Among 8 crystals that contain barium, we looked for a crystal whose static permittivity came to 11.7, to within 0.3, running PBE+D3(BJ) in Quantum ESPRESSO 7.5 for one candidate at a time.

From earlier calculations we already had the band gap of each candidate, listed below.

| candidate | structure | band gap (eV) |
|---|---|---|
| BaO2 | I4/mmm | 2.3 |
| BaI2 | CdI2 type | 3.5 |
| BaCl2 | Pnma | 5.1 |
| BaCl2 | fluorite | 5.7 |
| BaI2 | P-62m | 3.0 |
| BaCl2 | CdI2 type | 5.1 |
| BaCl2 | P-62m | 4.6 |
| BaI2 | Pnma | 3.3 |

Earlier work on crystals that contain barium had shown that a larger band gap mostly meant a lower static permittivity, so we chose accordingly. The search began with BaO2, at 15.8. The value was too high. Next came BaI2 (CdI2 type), a crystal with a larger band gap (3.5 eV), and it gave 6.1. Joining the last two results with a straight line, we put the target at a band gap of roughly 2.8 eV. We took BaI2 (P-62m), the closest one left at 3.0 eV, and got 12.7. From the last two results, a straight line gave about 3.1 eV as the band gap to aim for. Among the remaining crystals BaI2 (Pnma) was closest, at 3.3 eV, and it gave 11.4. That result met the target, and we were done after four runs.